### Tuning the electronic permittivity of TiSi2O6 (C2) through the biaxial strain in the (100) plane

Using the unnamed code and PBEsol, we look for the biaxial strain in the (100) plane at which the calculated electronic permittivity of TiSi2O6 (C2) equals 2.83, allowing a deviation of 0.01. You are limited to the settings -1, 0, +1 and +2 %, and no runs can be made at values in between.

The first calculation, at +1 %, yields 2.86. This is too high, and from a single run we cannot tell which way to go, so we make a second run at 0 %. It gives 2.89.

Fitting a straight line through the last two runs, we expect the target at about +2.0 %, so the next run is at +2 %, the nearest possible setting. It gives 2.83. The result is within the accepted tolerance, so we can stop.